The task was to determine at which isotropic strain MgB2 (I4/mmm) has a volume per atom of 9.93 Å³ to within 0.03 Å³. I answered it with PBEsol runs in the unnamed code. The available settings are limited to 0, +0.22, +2.75, +3.03 and +3.85 %, and I have no runs at any other value.

I started at 0 % and obtained 9.88 Å³.

So far the result is too low. It is known that a stretched lattice has more volume per atom. On that basis I continued with +0.22 %, which gave 9.95 Å³.

The result lies within the tolerance of the target, so no further runs are needed.

By interpolation between the runs, the value would equal 9.93 Å³ at about +0.157 %.